Which of 11 crystals with the rock-salt structure has a density of 4.8 g/cm³, within 0.2 g/cm³? We calculate the density with PBE in the unnamed code, one candidate at a time. Here is the mean atomic mass of each candidate, known before the search begins.

\begin{tabular}{lr}
\hline
candidate & mean atomic mass (u) \\
\hline
SnAs & 96.82 \\
CeC & 76.07 \\
ZrC & 51.62 \\
IrP & 111.60 \\
BiTe & 168.29 \\
ZnS & 48.72 \\
TlH & 102.69 \\
NaB & 16.90 \\
NbC & 52.46 \\
AgI & 117.39 \\
BeS & 20.54 \\
\hline
\end{tabular}

We can use what earlier results tell us about crystals with the rock-salt structure. In these, the ones with a higher mean atomic mass mostly also have a higher density, and this steers the search.

First up is IrP. Its density is 12.4 g/cm³. That is too high, so next we take a crystal with a lower mean atomic mass: NaB, whose mean atomic mass is 16.90 u. It gives 1.4 g/cm³. Joining the last two results with a straight line points to a mean atomic mass of about 46.17 u. Among the remaining crystals, ZnS is closest with 48.72 u. It yields 4.9 g/cm³. With that, this crystal meets the target of 4.8 g/cm³, and no further candidates need checking.